**Selecting from crystals that contain scandium a crystal with a wanted effective hole mass**

Among 11 crystals that contain scandium, we seek an effective hole mass of 0.98 mₑ, within 0.08 mₑ. Each trial is one optB86b-vdW calculation in VASP 6.6.1. The geometries come from an earlier relaxation with another method, PBEsol. From earlier calculations, the candidates have the following values of minimum direct gap.

```
candidate,minimum direct gap (eV)
YScInN3 (I4mm),0.7
LaScAl2O6 (I-42m),3.1
LaYScBiO6 (Pm),2.1
LaScAlBiO6 (Pm),2.1
YScAlN3 (I4mm),0.5
ScNbO4 (P-4m2),2.1
LaScInBiO6 (Pm),2.1
ScInN2 (I4_1/amd),1.8
ScInO3 (C2/m),3.0
La2ScAlO6 (P4/mmm),3.0
ScInN2 (R3m),1.4
```

Earlier results for crystals that contain scandium show minimum direct gap and effective hole mass mostly rising together: a larger minimum direct gap, a larger effective hole mass. The next candidate is chosen accordingly. We start with ScInO3: 2.77 mₑ. Since the value is too high, ScInN2 (R3m) follows, its minimum direct gap being smaller at 1.4 eV. It yields 0.94 mₑ. This crystal meets the tolerance and ends the search.